Here is the search for a formation energy of -0.70 eV/atom, within 0.08 eV/atom, among 10 crystals that contain yttrium. The formation energy was calculated for one candidate at a time, with PBE in VASP. The mean atomic mass of every candidate is already known and is listed below.

\begin{tabular}{lr}
\hline
candidate & mean atomic mass (u) \\
\hline
Y2Co2Hg (P4/mbm) & 99.25 \\
Y2Cr5Ga9 (I4/mmm) & 66.58 \\
Y2O3 (P-3m1) & 45.16 \\
LaYFe2O6 (P4/mmm) & 43.55 \\
BaLi2YO5 (P4/mmm) & 35.57 \\
YScIn2N4 (I4/mmm) & 52.44 \\
Sm2Y2ZrFe25 (Cmmm) & 65.53 \\
YCo4B4 (P4\_2/nmc) & 40.88 \\
YAlSe3 (R3c) & 70.56 \\
YMnGe3 (Cmmm) & 72.35 \\
\hline
\end{tabular}

Past results for crystals that contain yttrium show the mean atomic mass and formation energy rising together for the most part, with a higher mean atomic mass generally meaning a higher formation energy. That shaped the order of the search.

For Y2O3, the first candidate, the formation energy came out as -3.54 eV/atom.

With the result too low, I turned to Y2Co2Hg, which has a higher mean atomic mass (99.25 u), and obtained -0.25 eV/atom.

Since the result is above the target, I picked YMnGe3, whose mean atomic mass is lower, at 72.35 u. It came out at -0.35 eV/atom.

That is too high, so the next candidate had a lower mean atomic mass: Sm2Y2ZrFe25, at 65.53 u. It gave -0.03 eV/atom.

The result for Sm2Y2ZrFe25 moved away from the target, against the rule of thumb, so the mean atomic mass is clearly not all that counts. With the result too high, I turned to YScIn2N4, which has a lower mean atomic mass (52.44 u), and obtained -0.70 eV/atom.

So this is the crystal in question, and the search ended after five runs.